## Finding the biaxial strain in the (11-20) plane that gives GaAlN2 (P3m1) the mean nearest-neighbour distance we want

We run VASP 6.6.1 with r2SCAN on GaAlN2 (P3m1) and change the biaxial strain in the (11-20) plane until the mean nearest-neighbour distance lands on 1.909 Å, within 0.001 Å. Here the calculations cover -1.5, -0.75, 0, +0.75 and +1.5 % and no other settings.

The first run, at +1.5 %, gives 1.919 Å. Right now we are too high. Here the physics helps: stretching a crystal usually moves its atoms apart. That points us to +0.75 %, which gives 1.912 Å. Good direction, too short a step. We go further, to 0 %, and get 1.905 Å. The results for the neighbouring settings 0 % and +0.75 % straddle 1.909 Å, but neither comes within the tolerance. +0.75 % is the closer of the two and gives 1.912 Å. Joining the two results with a straight line, we reach 1.909 Å at about +0.43 %.